### Reaching a set band gap in Al5InAs6 (P3m1) by changing the shear strain between [1-100] and [11-20]

For Al5InAs6 (P3m1), which shear strain between [1-100] and [11-20] brings the band gap to 1.43 eV, within 0.02 eV? We calculate it with HSE06@PBE, using GPAW. Structure relaxation was done first, with PBEsol, and the values here build on those structures. The settings we can actually compute are 0, +1.2, +2.4 and +3.6 %, and no others.

We start at 0 % and get 1.61 eV. The first run used an end of the available range and gave a value above the target. Only settings on one side remain, so +1.2 % is run next. It gives 1.54 eV. The linear estimate from the last two runs is about +3.1 %. The nearest setting we can use is +3.6 %: 1.38 eV. Fit a straight line to the last two results and the target lands at roughly +2.9 %. At +2.4 %, the nearest setting, we get 1.46 eV. Between +2.4 % and +3.6 %, which are neighbours, the result passes through 1.43 eV. Still, neither run is within the tolerance. We report +2.4 % as the closest, at 1.46 eV. A straight line between the two points gives about +2.9 % for the target.

Laid out in one table, in the order they were done, the runs look like this:

```
strain (%)  band gap (eV)
0                    1.61
1.2                  1.54
3.6                  1.38
2.4                  1.46
```